Which of 11 crystals of space group C2 has a volume per atom of 10.91 Å³, within 0.60 Å³? The volume per atom is calculated with PBEsol in the unnamed plane-wave code, one candidate at a time.

Known mean atomic mass of the candidates:

| candidate | mean atomic mass (u) |
|---|---|
| Ga3AsP2O12 | 30 |
| V6O7F5 | 28 |
| NaCuH2O2 | 20 |
| Cd6TeS5 | 80 |
| SiGe5Sn2Pb2 | 104 |
| ZrCoSi2Ge2 | 59 |
| Ga2Cu2TeS3 | 61 |
| Zn2Si2As3P | 55 |
| InPSe2S2 | 61 |
| AlInS2O | 44 |
| Ti2SnO6 | 34 |

Earlier results for crystals of space group C2 show that those with a higher mean atomic mass mostly have a larger volume per atom. This guides the choice of candidate.

The first candidate is Ga2Cu2TeS3, with a volume per atom of 20.16 Å³.

The result exceeds the target, so a crystal with a lower mean atomic mass follows. NaCuH2O2, with 20 u, gives 10.93 Å³.

The result lies within the tolerance, so this is the crystal being sought.